Calculations with optB88-vdW, run in CP2K, are used to find the pressure that gives YGaN2 (P-4m2) a lattice parameter c of 4.846 Å within 0.004 Å. The runs are restricted to the settings 0, 2.5, 5 and 7.5 GPa. Intermediate values cannot be computed.

A first run is made at 0 GPa. It gives 4.877 Å.

As pressure usually shortens the lattice parameters, and the present result is too high, the setting 5 GPa lies on the appropriate side. Its run gives 4.815 Å.

From a straight line through the last two points, about 2.5 GPa is expected to meet the target. The nearest setting is 2.5 GPa, and it gives 4.846 Å.

The target is 4.846 Å, and this result falls within the tolerance. The search ends after three runs.